## Biaxial strain in the (0001) plane and the band gap of LiCuS (P6_3/mmc): locating a target value

The task is to find the biaxial strain in the (0001) plane at which LiCuS (P6_3/mmc) has a band gap of 0.530 eV. A deviation of 0.009 eV is allowed. Each run is a calculation with LDA (VWN), done in FLEUR. Structure relaxation was done earlier, with PBE. Only the following settings can be computed: 0, +1, +2 and +3 %.

At 0 %, the first calculation gives 0.709 eV. The first run used a setting at one end of the range, and its value is too high. Only settings on one side remain. The next run uses +1 %. It gives 0.650 eV. The last two runs define a straight line. On it, the target lies at roughly +3.0 %. The closest setting we can use is +3 %, which gives 0.535 eV. The result lies within the tolerance. We are done after three runs.

For reference, the runs are listed below in the order in which they were made.

```
strain (%)  band gap (eV)
0                   0.709
1                   0.650
3                   0.535
```